This search covers 11 films that contain tin. The target is a minimum direct gap of 1.1 eV, within 0.1 eV, calculated with PBEsol in VASP for one candidate at a time. The table below lists the mean nearest-neighbour distance for each candidate, taken from earlier calculations.

```
candidate         crystal structure    film  mean nearest-neighbour distance (Å)
Sr2HfSnO6(100)                 I4/m   5.7 Å                                2.078
Sr2TiSnO6(100)                 I4/m   8.4 Å                                2.039
SnPbSeS(11-20)                  R3m   6.3 Å                                2.641
Al2CdSnSb4(010)                  Cm   4.5 Å                                2.668
SnSiO4(010)                P2_12_12   9.8 Å                                1.767
MgSnSb2(11-20)                  R3m   9.3 Å                                2.767
Zn2GeSn2O8(100)                C2/m   5.2 Å                                1.930
MgSnO3(0001)                    R-3   9.4 Å                                1.993
NaSnN(11-20)                 P6_3mc  10.0 Å                                2.193
HfSnS4(110)                    Imma  10.3 Å                                2.444
SnPb4TeS4(11-20)                R3m   4.2 Å                                2.704
```

The choice is guided by earlier results for films that contain tin: in these, a larger mean nearest-neighbour distance mostly accompanies a smaller minimum direct gap.

1. The calculation for SnPbSeS(11-20), the first candidate, gives a minimum direct gap of 0.7 eV.
2. This is too low, so a crystal with a smaller mean nearest-neighbour distance is taken next: HfSnS4(110), whose mean nearest-neighbour distance is 2.444 Å. It gives 1.1 eV.

This lies within the tolerance of the target, and the crystal is the one looked for. The search ends after two runs.